### Search for the biaxial strain in the (001) plane at which In8As5P3 (Pm) reaches a target volume per atom

For In8As5P3 (Pm), the biaxial strain in the (001) plane is varied until the volume per atom is 27.1 Å³ within 0.1 Å³. All runs use PET-OMat-S+D3(BJ) in UPET 0.3.1. The available settings are limited to -2, -1, 0, +1 and +2 %.

The first run, at 0 %, gives 27.4 Å³.

So far the result is too high, and because stretching a crystal usually gives it more volume, the search moves to -2 %: 26.7 Å³.

Taking the last two runs as a straight line, the target falls at about -0.9 %. The closest setting available, -1 %, yields 27.0 Å³.

The result is within the tolerance, and the search stops.